So here's the problem: for ZrTi3NbN5 (I4mm), what biaxial strain in the (001) plane gives an in-plane stress of 8.271 GPa, to within 2.000 GPa? We'll work it out with PBE calculations in the unnamed plane-wave code. Runs exist for -3, -1.5, +1.5 and +3 %. Those are the only settings we can pick from.

Our first setting is +3 %, and it gives 15.700 GPa. The current value is too high. It is known that more stretching needs more tensile stress. Following that, the next setting is −1.5 %, with a result of −9.989 GPa.

If we draw a straight line through the last two runs, it reaches the target at about +1.7 %. The nearest setting we can use is +1.5 %, and that gives 8.710 GPa. So the answer is +1.5 %, where the result is 8.710 GPa. It took three runs to get there.